Search over pressure for a target density of BaTiO3 (cubic perovskite)

Target: a density of 5.929 g/cm³ (tolerance 0.008 g/cm³) for BaTiO3 (cubic perovskite), to be reached by adjusting the pressure. Method PBE, code CP2K. No settings other than 0, 1.5, 3 and 4.5 GPa can be run.

At 0 GPa, the result is 5.870 g/cm³.

The result so far is too low, and pressure raises the density. This points to 1.5 GPa. Result: 5.924 g/cm³. That meets the target of 5.929 g/cm³. Search complete.